The question here is which of 8 crystals that contain phosphorus has a minimum direct gap of 0.768 eV, within 0.060 eV. The minimum direct gap is calculated for one candidate at a time with PBEsol+SOC in VASP. All calculations start from structures relaxed earlier with PBEsol. Already known for all candidates, the mean atomic mass is collected in the table below.

| candidate | structure | mean atomic mass (u) |
|---|---|---|
| Al3AsP2 | P3m1 | 36.3 |
| BaCd2P2 | P-3m1 | 84.8 |
| BaMg2P2 | P-3m1 | 49.6 |
| AlInP2 | P-4m2 | 50.9 |
| AlP | wurtzite | 29.0 |
| Ga3AsP2 | P3m1 | 57.7 |
| NaAsPI | P4mm | 63.9 |
| GaBSbP | P3m1 | 58.3 |

As earlier results for crystals that contain phosphorus show, those with a higher mean atomic mass tend to have a smaller minimum direct gap, which serves as a guide in choosing candidates. For Ga3AsP2, the first candidate, the minimum direct gap comes out as 1.097 eV. The result is too high, so the next candidate should have a higher mean atomic mass: NaAsPI, at 63.9 u, which gives 1.146 eV. With NaAsPI, the result departs from the target rather than approaching it, so mean atomic mass does not account for everything. The search proceeds. With the value too high, BaCd2P2 follows, having a higher mean atomic mass of 84.8 u. It gives 0.799 eV. With this result inside the tolerance, the search among crystals ends after three runs.